**Exercise: choosing from crystals that contain germanium by minimum direct gap**

Out of 11 crystals that contain germanium, the aim was to find one with a minimum direct gap of 4.151 eV, allowing 0.070 eV. Candidates were calculated one after another with r2SCAN in VASP 6.6.1. The structures used here had first been relaxed with a different method, PBE.

The mean atomic mass of each candidate was already known and was listed in the table below.

| candidate | structure | mean atomic mass (u) |
|---|---|---|
| ZrTiGeO6 | P3m1 | 34.2 |
| MnGeO3 | R3c | 35.1 |
| Si2Ge3Sn | Imm2 | 65.5 |
| Ge3Sn3N8 | P-6 | 49.0 |
| MoGePbO6 | P312 | 52.4 |
| K2Si2Ge2O7 | P-3m1 | 30.1 |
| HfSi4Ge6Sn | C222 | 70.4 |
| Hf3GeO8 | P-4m2 | 61.3 |
| In2GeSnO7 | Cm | 48.5 |
| Lu2Ge2O5 | P-3m1 | 63.9 |
| Si4GeSn | Imm2 | 50.6 |

For crystals that contain germanium, earlier results indicated that a higher mean atomic mass mostly went with a smaller minimum direct gap. We used this to choose among the candidates.

We began with Lu2Ge2O5 and obtained 1.261 eV. The last value fell short of the target, so K2Si2Ge2O7, with its lower mean atomic mass of 30.1 u, was calculated next, giving 4.157 eV. The result was within the tolerance of the target, which identified this crystal as the one sought.